The task is to find which of 16 crystals of space group C2/m comes to a longitudinal speed of sound of 4.6 km/s, allowing 0.2 km/s. The candidates are calculated with SevenNet-0 in SevenNet 0.13.0, one at a time. The following table shows the mean nearest-neighbour distance of the candidates, which is known from earlier calculations.

```
candidate    mean nearest-neighbour distance (Å)
Hf2SiGeO8                                   1.88
Fe3Ni2                                      2.40
InSbOF5                                     2.00
Bi4SbIO4                                    2.51
Bi4PIO4                                     2.46
Ni4Pd                                       2.47
NiCu2Pt                                     2.56
ScGaO3                                      1.91
In2Co3Bi2                                   2.63
TaZn2N3                                     2.13
Al2Ga2SiO8                                  1.83
YSc4InN6                                    2.25
Bi4AsIO4                                    2.48
Y3Ga2Ir2Sb2                                 2.70
Ta2SO4                                      1.98
Co2NiRuSi8                                  2.32
```

Earlier results for crystals of space group C2/m show that those with a larger mean nearest-neighbour distance mostly have a lower value of the longitudinal speed of sound. This was used to guide the choice of candidates.

Starting with Hf2SiGeO8, the longitudinal speed of sound comes out as 7.1 km/s.

This is too high, so the next candidate has a larger mean nearest-neighbour distance: YSc4InN6, with 2.25 Å. It gives 7.7 km/s.

The result for YSc4InN6 moved away from the target, against the rule of thumb, so the mean nearest-neighbour distance is not all that counts. The search goes on from here. Since the result is above the target, a crystal with a larger mean nearest-neighbour distance is chosen next. This is Y3Ga2Ir2Sb2, whose mean nearest-neighbour distance is 2.70 Å, and it gives 3.5 km/s.

The last two results give a straight line. The target lies at a mean nearest-neighbour distance of about 2.58 Å. Of the candidates left, NiCu2Pt is closest (2.56 Å). It gives 4.6 km/s.

The result is within the tolerance, which means this crystal is the answer, found after four runs.